**A target density among crystals of two elements**

The question was which of 11 crystals of two elements reaches a density of 14.9 g/cm³ within 0.3 g/cm³, and we answered it by calculating one candidate at a time with PBEsol in VASP 6.6.1. The mean atomic mass, already known for every candidate, is listed below.

\begin{tabular}{lrr}
\hline
candidate & structure & mean atomic mass (u) \\
\hline
Sn3As4 & P-43m & 94 \\
MnFe & R-3m & 55 \\
CoAg & P4/nmm & 83 \\
Ta5Ag3 & C2/m & 154 \\
BeSe & NiAs type & 44 \\
Nb3As & Pm-3n & 88 \\
InAg3 & Fm-3m & 110 \\
RuSi2 & P6/mmm & 52 \\
Mg3Ag5 & C222 & 77 \\
CoMo & P4/mmm & 77 \\
CoRu7 & Amm2 & 96 \\
\hline
\end{tabular}

Among crystals of two elements, a higher mean atomic mass has mostly gone with a higher density in earlier results, and this guides which candidate to try.

A first calculation for MnFe yields a density of 9.1 g/cm³.

Since the result is too low, we chose InAg3, whose mean atomic mass is higher at 110 u, and obtained 10.2 g/cm³.

As this falls short of the target, we moved to Ta5Ag3, a crystal with a higher mean atomic mass (154 u), which gives 14.7 g/cm³.

The target, 14.9 g/cm³, is thus matched within the tolerance, and the search ends with this crystal after three runs.